Band gap across crystals that contain zinc: search for a target value

We search 9 crystals that contain zinc for a band gap of 2.3 eV, within 0.1 eV, running r2SCAN in the unnamed plane-wave code on a single candidate at each step.

We already know the mean atomic mass of each candidate. The values follow.

```
candidate,structure,mean atomic mass (u)
HfZnBi,Pmmn,150.95
MgZnAlCuTe4,I-4,86.33
HfZn2,cubic Laves,103.08
MgZn3Te2Se2,P3m1,79.20
MgZn3SiSnO8,R3m,35.37
Zn2Pb2TeSe2S,P3m1,107.85
MgZn2Cd2Te5,R3m,101.79
ZnCu2O4,I4_1/a,36.64
Zn2Cd4Te3S3,C2,88.28
```

The choice follows a trend in earlier results for crystals that contain zinc: where the mean atomic mass is higher, the band gap is mostly smaller.

1. First, we calculate MgZn2Cd2Te5 and obtain 1.3 eV.
2. Since the value is too low, the next choice is ZnCu2O4, with a lower mean atomic mass of 36.64 u. The calculation returns 0.3 eV.
3. The value for ZnCu2O4 departs from the target instead of approaching it, so the mean atomic mass alone does not guide the search reliably. Further candidates follow. Since the value is too low, the next choice is MgZn3SiSnO8, with a lower mean atomic mass of 35.37 u. The calculation returns 2.3 eV.

The search therefore ends with this crystal as the one sought.